## Which of the crystals of space group Imm2 that contain oxygen reaches the wanted band gap?

Among 10 crystals of space group Imm2 that contain oxygen, we look for a band gap of 7.4 eV, within 0.2 eV. One candidate at a time, HSEsol calculations in VASP give the band gap. The crystal structures used here are relaxed beforehand with r2SCAN.

The known mean atomic mass of every candidate appears in the following table.

```
candidate   mean atomic mass (u)
HfSiO4                      45.1
SiGeO4                      27.5
Nb2VSnO8                    40.3
Hf2TiVO8                    48.6
TiFePbBiO6                  61.6
ScAl2GaO6                   26.5
TiSiO4                      23.3
Mg2Cd3O5                    46.6
SnSiO4                      35.1
SiCO4                       17.3
```

We choose candidates using a trend from earlier results for crystals of space group Imm2 that contain oxygen: where the mean atomic mass is higher, the band gap is mostly smaller. The first candidate is SnSiO4, and its band gap comes out as 4.6 eV. This is too low, so we move to a crystal with a lower mean atomic mass: SiCO4, with 17.3 u. It gives 7.3 eV. This is the crystal we look for, and no further candidates are needed.